Which of 11 crystals of four elements has an elastic constant C12 of 46.8 GPa, within 5.0 GPa? The elastic constant C12 was calculated with MACE-MPA-0+D3(BJ) in MACE, one candidate at a time.

Previous calculations already provide the formation energy for all candidates. They are collected in the table.

| candidate | structure | formation energy (eV/atom) |
|---|---|---|
| CdAg2SiTe4 | I-42m | -0.09 |
| AgBiSbI | R3m | -0.20 |
| LaIn2PO6 | P-3m1 | -1.81 |
| In6SbAs2P3 | P3m1 | -0.13 |
| Ba2SrTi3O9 | P3m1 | -3.34 |
| BaGeCO | P3m1 | -0.62 |
| NaLiTa2O6 | Fm-3m | -2.79 |
| Sr2SiGeN4 | I-4 | -1.05 |
| MgHf2ZnO6 | R3 | -3.11 |
| Zr2GeSnO8 | I-42m | -2.70 |
| MgZnAl4O8 | F-43m | -3.03 |

Earlier data on crystals of four elements point the way here. Those with a higher formation energy mostly show a lower elastic constant C12.

1. First in line is LaIn2PO6. Its elastic constant C12 is 130.2 GPa.
2. That is too high, so a crystal with a higher formation energy comes next: CdAg2SiTe4, with a formation energy of -0.09 eV/atom. It gives 40.4 GPa.
3. The last two results, joined by a straight line, suggest a formation energy of about -0.21 eV/atom. The nearest candidate still available is AgBiSbI at -0.20 eV/atom. It gives 20.7 GPa.
4. With AgBiSbI the value went the wrong way, contrary to the rule of thumb. Clearly the formation energy does not decide everything, and the search goes on. Since the value is too low, the next candidate should have a lower formation energy. That is Sr2SiGeN4, at -1.05 eV/atom, and it yields 76.2 GPa.
5. A linear estimate from the last two results points to a formation energy near -0.60 eV/atom. The closest remaining candidate is BaGeCO, at -0.62 eV/atom, which yields 47.1 GPa.

This crystal meets the target of 46.8 GPa and is the one we wanted. The search took five runs.